The question for W2MoSi6 (C222) is at which pressure its volume per atom reaches 13.238 Å³, within 0.030 Å³. We are answering it with MACE-MPA-0 calculations in MACE. We can carry out the calculations at 0, 4, 8, 12 and 16 GPa, and at no other settings.

Starting from 0 GPa, we get 13.411 Å³. So far the result is too high. Since pressure lowers the volume per atom, we moved to 4 GPa next, and that gave 13.241 Å³. This is close enough to the target of 13.238 Å³, and we stop after two runs.